Calculations with PBEsol in the unnamed code are used to determine the share of O replaced by S at which the mean nearest-neighbour distance of PaO2 (fluorite) equals 2.47 Å, within 0.02 Å. Runs can be performed at 0, 25, 50, 87.5 and 100 %, and at no other setting.

At 0 %, the first run yields 2.33 Å. The first run used the extreme setting at one end of the available range, and its value was already too low. Only settings on one side of it could therefore raise the value, and the next run used 25 %, which gave 2.46 Å. This meets the target within the tolerance. In total, two runs were needed.